We search among 9 crystals that contain lead for one with a minimum direct gap of 2.9 eV within 0.1 eV, computing one candidate after the other with LDA (VWN) in FLEUR. Before these calculations, PBEsol relaxes the crystal structures.

The table below lists the known mean atomic mass of each candidate.

| candidate | mean atomic mass (u) |
|---|---|
| TlPbI3 (cubic perovskite) | 158 |
| BaPbF6 (R-3m) | 57 |
| ZrHfPb2O6 (P4/mmm) | 78 |
| CdPbTeS (P3m1) | 120 |
| HfPbO3 (cubic perovskite) | 87 |
| ZrTiPb2O6 (Pmm2) | 65 |
| Zn5PbS6 (P3m1) | 61 |
| Pb2TeSe (R-3m) | 155 |
| Pb3Te2S (I4/mmm) | 151 |

Earlier results for crystals that contain lead show that those with a higher mean atomic mass mostly have a smaller minimum direct gap. We use this to guide the choice.

The first candidate is TlPbI3, and its minimum direct gap comes out as 1.1 eV. We need a lower mean atomic mass and take ZrHfPb2O6, with 78 u. It returns 2.3 eV. The result falls short of the target. Next comes BaPbF6, whose mean atomic mass is lower at 57 u, and it yields 2.9 eV. That matches the target 2.9 eV within the tolerance, and the search stops at this crystal after three runs.